Adjusting share of In replaced by Ga to reach a set lattice parameter a for InAs (rock salt)

Search over the share of In replaced by Ga for InAs (rock salt), target lattice parameter a 5.56 Å, tolerance 0.02 Å. Method MACE-MPA-0, program MACE 0.3.16. Available settings for the runs: 0, 25, 50, 75 and 100 %. No other values can be run.

Initial setting 0 %. Result: 5.72 Å. The starting setting was the end of the available range, and its value was too high. The search can move in one direction only. Next: 25 %, giving 5.64 Å. A straight line through the last two runs reaches the target at about 50 %. Nearest available setting 50 %: 5.56 Å. The target was 5.56 Å, and this result is within tolerance. Done.

Below is a list of each run from first to last.

```
share replaced (%),a (Å)
0,5.72
25,5.64
50,5.56
```